Which of 14 films that contain cadmium has a surface energy of 0.39 J/m² (tolerance 0.04 J/m²)? Candidates are evaluated sequentially with MACE-MPA-0 in MACE. The mean nearest-neighbour distance of the candidates, known from previous calculations, is listed below.

\begin{tabular}{lrrr}
\hline
candidate & crystal structure & film & mean nearest-neighbour distance (Å) \\
\hline
Na2CdSi(110) & F-43m & 4.9 Å & 2.745 \\
CdTe(10-10) & wurtzite & 8.1 Å & 2.807 \\
MgZn3Cd2O6(100) & C2 & 5.1 Å & 1.968 \\
CdSe(10-10) & wurtzite & 7.6 Å & 2.625 \\
Cs4CdAsP(11-20) & R3m & 6.2 Å & 3.093 \\
CdAs2O6(11-20) & P-31m & 9.8 Å & 1.864 \\
MgZnCdO3(11-20) & P3m1 & 7.7 Å & 2.071 \\
CdSnO3(001) & Pnma & 11.0 Å & 2.117 \\
CdSn2Te2Se(010) & P2\_1/m & 6.6 Å & 2.807 \\
MgCd2O3(11-20) & P3m1 & 6.9 Å & 2.053 \\
Zn2CdS3(100) & I-4m2 & 7.9 Å & 2.355 \\
Y2ZrCdO6(001) & P2\_1/c & 8.6 Å & 2.122 \\
Mg2CdO3(010) & Immm & 6.7 Å & 2.166 \\
CdBiS2Br(110) & C2/m & 7.8 Å & 2.599 \\
\hline
\end{tabular}

Earlier results for films that contain cadmium show that a larger mean nearest-neighbour distance mostly accompanies a lower surface energy. This trend guides the choice of candidates.

For Y2ZrCdO6(001), the first candidate, the calculated surface energy is 1.15 J/m². Since the result is too high, the next candidate has a larger mean nearest-neighbour distance. CdTe(10-10), with 2.807 Å, gives 0.15 J/m². A linear estimate in mean nearest-neighbour distance gives about 2.643 Å. The best match left is CdSe(10-10) (2.625 Å), with 0.23 J/m². Assuming a straight line through the last two results, the target lies at a mean nearest-neighbour distance of about 2.261 Å. Zn2CdS3(100) (2.355 Å) is closest and yields 0.38 J/m². The crystal therefore matches the target of 0.39 J/m² within tolerance, after four runs.